This section determines the strain along [0001] under uniaxial stress at which RhPb (P6/mmm) has a mean nearest-neighbour distance of 2.786 Å, to within 0.001 Å, using PBEsol calculations in ABINIT 10.8.3. I could run the calculations only at the following settings: 0, +0.5, +1 and +1.5 %.

My first calculation was made at 0 % and gave 2.772 Å. It is known that stretching a crystal usually moves its atoms apart. Because the current value was too low, this pointed to +0.5 % as the next setting, and the run there gave 2.778 Å. The last two runs, joined by a straight line, point to about +1.17 %. I therefore calculated at +1 % and obtained 2.784 Å. Since the value moved toward the target but fell short, I went further, to +1.5 %, and obtained 2.790 Å. The search ended without a match. The target of 2.786 Å falls between the results for the neighbouring settings +1 % and +1.5 %, but both lie outside the tolerance. I report +1 % as the closest, at 2.784 Å, and linear interpolation places the target near +1.17 %.